Calculations at the PBE+rVV10L level with VASP 6.6.1 were used to find the biaxial strain in the (0001) plane for which the mean nearest-neighbour distance of Mo2TeSeS2 (P3m1) equals 2.4877 Å to within 0.0005 Å. Only the settings -0.5, 0, +0.5 and +1 % could be sampled in the calculations.

At 0 %, a value of 2.4913 Å was obtained. The value obtained so far was too high. Since stretching a crystal usually moves its atoms apart, the search moved to -0.5 %, which gave 2.4879 Å. With this value, the target is reproduced within the tolerance, and the search was terminated.